Among 10 crystals of space group R3, the aim is a maximum zone-centre phonon frequency without LO shift of 346.04 cm⁻¹ within 3.00 cm⁻¹. Candidates are calculated one after another with PBE in the unnamed code. Listed below is the bulk modulus for each candidate, as found in earlier calculations.

```
candidate	bulk modulus (GPa)
Zn2SiSnO6	123.06
LuScAlBiO6	147.34
Mg2SiSnO6	154.77
LaSc2GaO6	147.95
ScAl3O6	206.48
Zn2GeSnO6	179.31
Sc2AlN3	142.85
AlGaIn2S6	78.94
Al3BiO6	172.09
Y2Sc3GaN6	130.87
```

Since earlier results for crystals of space group R3 show a higher maximum zone-centre phonon frequency without LO shift mostly where the bulk modulus is higher, the candidates are chosen with this in mind. First comes Zn2GeSnO6, whose maximum zone-centre phonon frequency without LO shift comes out as 663.49 cm⁻¹. This is too high, so a crystal with a lower bulk modulus comes next: AlGaIn2S6, whose bulk modulus is 78.94 GPa. It gives 347.36 cm⁻¹. Since the result falls within the tolerance of the target, this crystal is the answer and the search ends.